## Tuning the density of Zn4SeS3 (Amm2) by share of Zn replaced by Cd

At which share of Zn replaced by Cd does the density of Zn4SeS3 (Amm2) come to 4.292 g/cm³, within 0.020 g/cm³? Calculations with MACE-MPA-0 in MACE answer this. Runs are available only at the following settings: 0, 25, 50, 75 and 100 %.

The first run, at 25 %, gives 4.463 g/cm³. Too high so far. To find out which way to move, a second run is done at 0 %, with a result of 4.301 g/cm³. That is within the tolerance of the target, so the search ends after two runs in total.